We want a crystal with a formation energy of -0.45 eV/atom, give or take 0.08 eV/atom, from a set of 12 crystals that contain gallium. Each candidate gets its own PBEsol calculation in VASP 6.6.1. We have the mean nearest-neighbour distance for all candidates from earlier calculations. They are listed here.

| candidate | mean nearest-neighbour distance (Å) |
|---|---|
| Ga2Ni6P (P-62m) | 2.2894 |
| CaScGaN2 (R3m) | 2.1678 |
| Al2Ga3Bi3O12 (R3) | 1.9616 |
| GaAlP2 (Pmn2_1) | 2.3581 |
| Lu2GaInO6 (P-3m1) | 2.1387 |
| Ga4PN3 (Amm2) | 2.0104 |
| Ga5In3N8 (P3m1) | 1.9835 |
| GaP (WC type) | 2.5766 |
| AlGaIn2As4 (P3m1) | 2.5045 |
| Ga5InAs2N4 (Cm) | 2.0545 |
| GaCu (CsCl type) | 2.5944 |
| GaIn5As5P (P3m1) | 2.5672 |

Earlier results for crystals that contain gallium show that those with a larger mean nearest-neighbour distance mostly have a higher formation energy. We use this to choose the next candidate.

1. First up is AlGaIn2As4, with a formation energy of -0.25 eV/atom.
2. The last result sits above the target. Next comes GaAlP2, with its smaller mean nearest-neighbour distance of 2.3581 Å, and it gives -0.48 eV/atom.

This is the crystal we were looking for, so the search stops here.